Among 13 crystals that contain hafnium, a crystal with a bulk modulus of 71.2 GPa, within 8.0 GPa, is sought. Each bulk modulus comes from a MACE-MPA-0+D3(BJ) calculation in MACE 0.3.16, done one candidate after another. The table below lists the volume per atom of each candidate, taken from earlier calculations.

```
candidate     structure  volume per atom (Å³)
KLaHf2O6         P4/mmm                 13.80
Hf2Zn2GeO8         C2/m                 12.26
HfSi2GeO8          P2/m                  9.34
HfGeO4           P2_1/c                 10.94
Zr3Hf3Si2O16         C2                 10.77
Hf3Si3N8             Pm                 13.14
BaHfP2O8          P-3m1                 15.25
Hf2TeSe3         P2_1/m                 25.55
HfSi2GeO8            C2                 15.98
Ba3Hf2TiO9        P-3m1                 14.02
HfSnSe2S2            Cm                 23.44
Hf3PtSe5S3         P3m1                 22.47
ZrHfCl8              P2                 28.09
```

In earlier results for crystals that contain hafnium, crystals with a larger volume per atom mostly show a lower bulk modulus, and the candidates are chosen accordingly.

First, Ba3Hf2TiO9 is calculated, giving 166.5 GPa.

Hf3PtSe5S3 follows, as its volume per atom of 22.47 Å³ is larger and the last result was too high. The result is 44.2 GPa.

HfSi2GeO8 (C2) follows, as its volume per atom of 15.98 Å³ is smaller and the last result was too low. The result is 16.4 GPa.

The result for HfSi2GeO8 (C2) moved away from the target, against the rule of thumb, so volume per atom is not all that counts. The search goes on. BaHfP2O8 follows, as its volume per atom of 15.25 Å³ is smaller and the last result was too low. The result is 68.5 GPa.

That value lies within the tolerance, and the search among crystals ends here after four runs.